Among 11 crystals of space group I-4, we seek a mean nearest-neighbour distance of 2.3086 Å, within 0.0400 Å. Each trial is one r2SCAN calculation in VASP 6.6.1. The candidates, with their known mean atomic mass:

| candidate | mean atomic mass (u) |
|---|---|
| AlAsO4 | 27.7 |
| Zn2InPN4 | 41.6 |
| Zn2SiSnP4 | 50.2 |
| Ga2HgS4 | 66.9 |
| AlGaCu2Se4 | 67.5 |
| CdCuAgGeSe4 | 84.0 |
| AlPO4 | 20.3 |
| ZnAu2SnS4 | 88.3 |
| AlNO4 | 17.5 |
| TiGeO4 | 30.7 |
| Sc2CdTe4 | 101.8 |

Earlier results for crystals of space group I-4 show mean atomic mass and mean nearest-neighbour distance mostly rising together: a higher mean atomic mass, a larger mean nearest-neighbour distance. The next candidate is chosen accordingly.

1. We start with TiGeO4: 1.7520 Å.
2. Too low, so the next pick has a higher mean atomic mass: Ga2HgS4, 66.9 u, giving 2.3267 Å.

This crystal meets the tolerance and ends the search.